We want to find the biaxial strain in the (001) plane at which Rb2TeCl6 (Fm-3m) has a band gap of 4.086 eV, within 0.007 eV. To find it, we use calculations with PBE0@PBE, carried out in GPAW. The crystal structures were relaxed beforehand with PBE, a different method from the one used for these values. Calculations are available only at the following settings: -3.6, -2.4, -1.2 and 0 %.

We start at −3.6 % and obtain 3.978 eV. Since the first run already sat at one end of the range of settings and its value was too low, the remaining candidates all lie on one side of it. Of these, −2.4 % comes next, and it gives 4.034 eV.

Taking the last two runs and joining them with a straight line, we expect the target at roughly −1.3 %. The closest available setting, −1.2 %, gives 4.083 eV. This lies close enough to the target, and we stop here.